The target is a work function of 4.07 eV, within 0.05 eV, among 15 films with (110) faces. Calculations with PBEsol in VASP were done for one candidate at a time. The mean nearest-neighbour distance of each candidate is already known from earlier calculations and is listed in the table below.

| candidate | crystal structure | film | mean nearest-neighbour distance (Å) |
|---|---|---|---|
| Fe2NiPt(110) | Pmmm | 6.3 Å | 2.480 |
| NbSb2(110) | C2/m | 6.7 Å | 2.813 |
| FeCoNiPt(110) | Pmm2 | 6.3 Å | 2.474 |
| Mn2AlAu(110) | Pmmm | 9.0 Å | 2.639 |
| ZnFeNi2(110) | Pmmm | 6.1 Å | 2.424 |
| SnAs(110) | rock salt | 16.2 Å | 2.767 |
| Ti6HgSn3Pb2(110) | – | 7 Å, Pb at the surface | 2.839 |
| CsRb3(110) | Fm-3m | 8.0 Å | 4.764 |
| Al(110) | fcc | 17.0 Å | 2.810 |
| Al2CoAg(110) | P4/mmm | 6.0 Å | 2.516 |
| FeCoPt2(110) | Pmmm | 8.7 Å | 2.564 |
| NiCu(110) | P4/nmm | 5.3 Å | 2.430 |
| AlCo2Rh(110) | Pmmm | 6.3 Å | 2.498 |
| In(110) | – | 13 Å, In at the surface | 3.181 |
| Hf3Ga2Ru5(110) | – | 11 Å, Ga at the surface | 2.643 |

Among films with (110) faces, previous results show that the work function is mostly smaller where the mean nearest-neighbour distance is larger, so the choice was guided by the mean nearest-neighbour distance. The calculation for ZnFeNi2(110), the first candidate, gives 4.94 eV. As this is too high, a crystal with a larger mean nearest-neighbour distance was needed, and In(110), at 3.181 Å, gives 3.89 eV. Based on a straight line through the last two results, the mean nearest-neighbour distance needed is about 3.051 Å. The closest remaining candidate is Ti6HgSn3Pb2(110) (2.839 Å), giving 4.08 eV. This is within the tolerance, so this crystal is the one that was being looked for.